### Setting the minimum direct gap of Bi2Sb4Te3Se6 (single layer) with the biaxial strain in its plane: a worked example

In this example we search for a value of the biaxial strain in its plane. At that value, the minimum direct gap of Bi2Sb4Te3Se6 (single layer) should be 1.64 eV, give or take 0.02 eV. We use HSE06@PBE in GPAW for every run. Keep in mind how the structures were prepared. They were relaxed earlier with PBE. Only the following settings can be chosen for a run: -2.4, -1.2, 0, +1.2 and +2.4 %.

At 0 %, the first calculation yields 1.49 eV. The result is below the target. We do not yet know the direction to move. We try +1.2 % and get 1.42 eV. The last two runs define a straight line. That line hits the target near −2.6 %. We run at −2.4 %, the nearest setting, and obtain 1.63 eV. This value lies within the tolerance. The search ends after three runs.